At what share of Zn replaced by Mg does the formation energy of Zn3CdO4 (Amm2) reach -2.13 eV/atom, within 0.06 eV/atom? To be settled by PBEsol calculations in VASP 6.6.1. Only 0, 33.3, 66.7 and 100 % can be run, and nothing else is available.

First run at 66.7 %: -1.93 eV/atom.
That is above the target. With only one point the direction is unclear, so a second run at 0 %, giving -1.32 eV/atom.
From a linear estimate the target lies at about 89 %. The run at 100 %, as near as is available, gives -2.24 eV/atom.
The target of -2.13 eV/atom lies between the results of the neighbouring settings 66.7 % and 100 %. Both fall outside tolerance, so the search stops here. 100 % is the nearer, at -2.24 eV/atom. A straight line between them meets the target at roughly 88 %.